## The formation energy of crystals that contain selenium and the search for a target value

The aim is to find which of 11 crystals that contain selenium has a formation energy of -0.5374 eV/atom, within 0.0200 eV/atom. The formation energy is calculated for one candidate at a time with SevenNet-0 in SevenNet. The mean atomic mass is already known for each candidate and is listed in the table below.

| candidate | mean atomic mass (u) |
|---|---|
| Cs2NiPd2Se4 (Fmmm) | 94.8 |
| Pb4SeS3 (Pmmm) | 125.5 |
| Cd2SeS (Ima2) | 84.0 |
| Zr2Sn2Te3SeS4 (Cm) | 84.2 |
| Na3CaLuSe4 (P-43m) | 66.7 |
| MgHgSe2 (R3m) | 95.7 |
| Mg3ZnSe4 (Cmmm) | 56.8 |
| Zn3Te2Se (Imm2) | 88.4 |
| MgZnSe2 (R3m) | 61.9 |
| MgCd4HgSeS5 (Cm) | 76.2 |
| AlGaSe3 (C2/m) | 66.7 |

For crystals that contain selenium, earlier results show that a higher mean atomic mass mostly goes with a higher formation energy, and the choice of candidates followed this trend. For the first candidate, Zr2Sn2Te3SeS4, the result is -0.8091 eV/atom. This is too low, so a crystal with a higher mean atomic mass is next: MgHgSe2, whose mean atomic mass is 95.7 u. It gives -0.7095 eV/atom. Because this is too low, we move to a higher mean atomic mass and calculate Pb4SeS3, whose mean atomic mass is 125.5 u. This gives -0.5468 eV/atom. This crystal meets the target within the tolerance, which ended the search after three runs.